**Finding the pressure that gives SiC (P6_3mc) the wanted lattice parameter c**

We seek the pressure at which SiC (P6_3mc) attains a lattice parameter c of 10.0693 Å to within 0.0070 Å, determining it through PBEsol calculations in ABINIT 10.8.3. In practice this question can only be addressed at 0, 2.5, 5, 7.5 and 10 GPa, since these are the only settings at which runs are possible.

The search begins at 7.5 GPa, where the result is 9.9622 Å. The result so far was too low, and since pressure usually shortens the lattice parameters, the next run used 2.5 GPa, which gave 10.0317 Å. Drawing a straight line through the last two points suggests roughly -0.2 GPa, so the run is made at the nearest setting, 0 GPa, which yields 10.0691 Å. Since this meets the target of 10.0693 Å within the tolerance, the search ended here, having required three runs in all.